Finding the biaxial strain in the (0001) plane that gives Ti4CN3 (R-3m) the wanted mean nearest-neighbour distance

I want to find the biaxial strain in the (0001) plane at which Ti4CN3 (R-3m) has a mean nearest-neighbour distance of 2.072 Å, to within 0.002 Å. The runs use GFN1-xTB in tblite 0.8.0. For reference, the settings that can be run are -4.5, -3, -1.5 and 0 %. Values in between cannot be computed directly.

The run at 0 % comes out at 2.077 Å. So far the result is too high. It is known that stretching a crystal usually moves its atoms apart. That points to -3 % as the next setting, and it gives 2.056 Å. Between -3 % and 0 % the value passes the target, so -1.5 % is next. It gives 2.066 Å. The search ends without a match. The target of 2.072 Å lies between the results of -1.5 % and 0 %, which are neighbours among the available settings, yet both fall outside the tolerance. 0 % comes closest, at 2.077 Å. Interpolating linearly between the two gives about -0.7 % for the target.